We search 10 films that contain silicon for an ionisation energy of 4.45 eV, within 0.05 eV, calculating one candidate at a time with PBE in VASP 6.6.1.

Values of the band gap for all candidates were available from earlier calculations and are collected below.

```json
[
  {"candidate": "Lu2Si3N4O3(100)", "crystal structure": "P-42_1m", "film": "3.8 Å", "band gap (eV)": 2.40},
  {"candidate": "MgSiAs2(010)", "crystal structure": "Pna2_1", "film": "12.6 Å", "band gap (eV)": 1.35},
  {"candidate": "Si2Ge2SnC(100)", "crystal structure": "Imm2", "film": "3.8 Å", "band gap (eV)": 0.83},
  {"candidate": "SiC(110)", "crystal structure": "zinc blende", "film": "4.6 Å, H-capped", "band gap (eV)": 2.72},
  {"candidate": "VCoSi(110)", "crystal structure": "half-Heusler", "film": "9.6 Å", "band gap (eV)": 0.00},
  {"candidate": "SiGe(100)", "crystal structure": "Pmma", "film": "15.8 Å, H-capped", "band gap (eV)": 0.82},
  {"candidate": "SiSn(11-20)", "crystal structure": "R-3m", "film": "8.5 Å, H-capped", "band gap (eV)": 0.80},
  {"candidate": "Y2Si2O7(110)", "crystal structure": "C2/m", "film": "10.8 Å", "band gap (eV)": 4.22},
  {"candidate": "Si5Ge(100)", "crystal structure": "I-4m2", "film": "5.9 Å, H-capped", "band gap (eV)": 1.49},
  {"candidate": "ZrSiO4(100)", "crystal structure": "I-4m2", "film": "7.5 Å", "band gap (eV)": 3.08}
]
```

Earlier results for films that contain silicon show that those with a larger band gap mostly have a higher ionisation energy. This trend guides the choice of candidates.

For the first candidate, Lu2Si3N4O3(100), the ionisation energy comes out as 5.25 eV. The result exceeds the target. The next candidate therefore has a smaller band gap: SiSn(11-20) (0.80 eV), which gives 4.54 eV. This lies above the target. With its smaller band gap of 0.00 eV, VCoSi(110) is calculated next and gives 4.43 eV. With a result inside the tolerance, this is the crystal sought, found after three runs.